This memo covers a search through 13 crystals that contain gallium for a minimum direct gap of 3.2 eV, with a tolerance of 0.1 eV. I run TASK calculations in GPAW on one candidate at a time. The crystal structures were relaxed beforehand with r2SCAN. The mean atomic mass of each candidate is known in advance, as listed here.

```
candidate,structure,mean atomic mass (u)
Ga2S3,I4_1md,47.1
GaN,P4_2/mnm,41.9
NaGa2CuTe4,I-42m,92.0
GaCuSiSe4,I-4,68.2
GaSb,zinc blende,95.7
Al2GaAs3,P3m1,58.1
Ga3In2As5,Imm2,81.3
GaSe,I4/mcm,74.3
Ga2CdSiAs4,I-42m,72.5
Ga2CdGeAs4,I-42m,78.0
GaBN2,P-4m2,27.1
GaAuSiSe4,I-4,87.2
GaAuHg2Se3S,Cm,117.1
```

Earlier results for crystals that contain gallium show that those with a higher mean atomic mass mostly have a smaller minimum direct gap. This relation guides the choice among the candidates.

Starting with GaSe, I obtain a minimum direct gap of 0.6 eV. That is too low, so the next candidate should have a lower mean atomic mass. I chose GaBN2, whose mean atomic mass is 27.1 u. It gives 4.6 eV. A linear estimate from the last two results points to a mean atomic mass near 43.6 u. The closest remaining crystal is GaN, at 41.9 u, which gives 3.2 eV. This crystal meets the criterion, so I stopped after three runs.